This search goes through 9 films that contain manganese to find one with a net spin moment per atom of 0.97 μB, within 0.04 μB. The net spin moment per atom is calculated with PBE in VASP, one candidate at a time.

Here is the density of states near the Fermi level of every candidate, taken from earlier calculations:

```
candidate        crystal structure                    film  DOS within 0.2 eV of the Fermi level (states/eV per atom)
MnCrAlSb(001)                 P2_1                   9.9 Å                                                      0.781
MnBeNi4Si2(110)                  –  8 Å, Be at the surface                                                      0.547
MnCoB2(100)                 Pmn2_1                   4.5 Å                                                      0.559
TiMnSbAs(11-20)               P3m1                   7.5 Å                                                      0.712
MnZn3(111)              Cu3Au type                   4.4 Å                                                      0.554
MnNiGe(11-20)             P6_3/mmc                   4.1 Å                                                      0.834
NbMn2Al(110)               Heusler                   8.5 Å                                                      0.927
MnNi2(110)                  I4/mmm                   7.5 Å                                                      1.115
Mn2RuSi(110)                 F-43m                   4.1 Å                                                      0.730
```

For films that contain manganese, earlier results show a common pattern: when the density of states near the Fermi level is higher, the net spin moment per atom is mostly larger as well. Let's use that to pick candidates.

As a first try, Mn2RuSi(110) gives 2.06 μB. That is too high, so next is a crystal with a lower density of states near the Fermi level: MnBeNi4Si2(110), at 0.547 states/eV per atom. It gives 0.49 μB. Using a straight line through the two latest results, the estimate is a density of states near the Fermi level of about 0.603 states/eV per atom. Of the candidates left, MnCoB2(100) (0.559 states/eV per atom) is closest, and its result is 0.58 μB. This is too low, so a crystal with a higher density of states near the Fermi level is taken next: TiMnSbAs(11-20), with 0.712 states/eV per atom. It gives 0.97 μB. This is the crystal we were looking for, so the search is finished.